At what biaxial strain in the (0001) plane does the density of ZrTiS4 (P-3m1) reach 3.697 g/cm³, within 0.010 g/cm³? Calculations with PBE+D3(BJ) in GPAW 26.7.0 answer this. The available settings are 0, +1, +2 and +3 %. No others can be computed.

At 0 %, the result is 3.722 g/cm³. The result is too high, and stretching a crystal usually lowers its density. So +2 % is the next setting. It yields 3.605 g/cm³.

Of the runs at 0 % and +2 %, one is above the target and one below. The next run, at +1 %, between the two, gives 3.662 g/cm³. No setting meets the target of 3.697 g/cm³. The neighbouring settings 0 % and +1 % bracket it, but neither result is within the tolerance. The closer one is 0 %, with 3.722 g/cm³. A straight line between the two results reaches 3.697 g/cm³ at about +0.4 %.

The table lists all runs in the order they were made.

| strain (%) | density (g/cm³) |
|---|---|
| 0 | 3.722 |
| 2 | 3.605 |
| 1 | 3.662 |